This entry finds the strain along [010] under uniaxial stress at which the density of Si3Ge5Sn2 (Imm2) reaches 4.657 g/cm³, within 0.006 g/cm³. Calculations with r2SCAN in GPAW supply each value. Only the settings -1.5, 0, +1.5 and +3 % are available for this search.

The initial setting is +1.5 %, and the result is 4.693 g/cm³.

The value so far is too high. Since stretching a crystal usually lowers its density, the search moves to +3 %, which gives 4.653 g/cm³.

With this result inside the tolerance, the search concludes after two runs.

An interpolation between the runs puts the exact value of 4.657 g/cm³ near +2.85 %.